Among 8 crystals of space group Im-3m that contain germanium, I looked for one with a mean nearest-neighbour distance of 2.632 Å (within 0.007 Å), calculating the candidates one after another with PBEsol in CP2K.

For all candidates the mean atomic mass is known in advance, as shown in the following table.

```
candidate  mean atomic mass (u)
AlNi4Ge3                     60
Zr4Co7Ge6                    71
Zr4Pt7Ge6                   127
InNi4Ge3                     71
Zr4Ir7Ge6                   126
Ta4Co7Ge6                    92
Ti4Co7Ge6                    61
Zr4Ni7Ge6                    71
```

Earlier results for crystals of space group Im-3m that contain germanium show that those with a higher mean atomic mass mostly have a larger mean nearest-neighbour distance, which helps guide the choice of the next candidate.

1. For the first candidate, Zr4Ni7Ge6, the calculated mean nearest-neighbour distance is 2.534 Å.
2. Being too low, this calls for a candidate with a mean atomic mass that is higher. Ta4Co7Ge6, at 92 u, gives 2.468 Å.
3. The result for Ta4Co7Ge6 moved away from the target, against the rule of thumb, so the mean atomic mass is evidently not all that matters. The search continues regardless. As the result lies below the target, the search continues with Zr4Pt7Ge6, where the mean atomic mass is higher at 127 u, and obtains 2.674 Å.
4. Drawing a straight line through the two most recent results suggests a mean atomic mass near 120 u, so the next candidate is Zr4Ir7Ge6, with 126 u, which yields 2.632 Å.

Since this meets the target value 2.632 Å, the search is finished.